## Finding the biaxial strain in the (0001) plane that gives HfReSe2S2 (P-6m2) a chosen density of states near the Fermi level

Calculations with LDA in VASP are used to find at which biaxial strain in the (0001) plane the density of states near the Fermi level of HfReSe2S2 (P-6m2) equals 0.424 states/eV per atom, within 0.002 states/eV per atom. The geometries come from an earlier relaxation with PBE+D3(BJ). Calculations are available only at -2.4, -1.2, 0, +1.2 and +2.4 %.

The calculation at 0 %, the first in the series, gives 0.447 states/eV per atom.

Too high so far. A second run at +2.4 % is needed to see which way to go, and it gives 0.423 states/eV per atom.

That is close enough to the target of 0.424 states/eV per atom, and the search stops here.

An interpolation between runs places exactly 0.424 states/eV per atom at about +2.30 %.